The aim here is to find the thickness of a film with (11-20) faces at which the ionisation energy of Ca2Zn2SeS3 (P3m1) reaches 5.273 eV, within 0.030 eV. The calculations use r2SCAN in VASP. The calculations start from structures that had already been relaxed with PBE. Calculations were possible only at 4.2, 6.3, 8.3 and 10.4 Å.

The first run, at 6.3 Å, gives 5.443 eV. That is too high, and one run does not tell us which way to go, so a second run follows at 10.4 Å. It gives 5.271 eV. Since the result now agrees with the target within the tolerance, no further runs are needed.